Worked exercise: searching crystals of space group I-42d for a given lattice parameter c

Calculations with SCAN in GPAW, one candidate at a time, are used to find which of 10 crystals of space group I-42d has a lattice parameter c of 10.35 Å, within 0.10 Å. The table below lists the candidates with their mean atomic mass, which is already known.

| candidate | mean atomic mass (u) |
|---|---|
| GaCuS2 | 49 |
| GaAuS2 | 83 |
| NaGaS2 | 39 |
| CuBSe2 | 58 |
| B2CS | 16 |
| AlAuSe2 | 95 |
| AlCuSe2 | 62 |
| B2TeC | 40 |
| KGaS2 | 43 |
| LiAlTe2 | 72 |

We can be guided by a trend seen before in crystals of space group I-42d: those with a higher mean atomic mass mostly have a larger lattice parameter c.

For the first candidate, AlCuSe2, we obtain a lattice parameter c of 11.03 Å.

Too high. We therefore choose GaCuS2, whose mean atomic mass is lower (49 u), and find 10.54 Å.

A straight line through the last two results puts the target at a mean atomic mass of about 44 u. Of the remaining crystals, KGaS2 comes nearest (43 u), and it gives 8.38 Å.

Let us take stock. The rule behind the search, applied to the results we have, says the wanted crystal should have a mean atomic mass from 43 u to 49 u. Checking the untried candidates shows that none has a value there. The search therefore finishes without a match, and the closest result is still GaCuS2's, at 10.54 Å.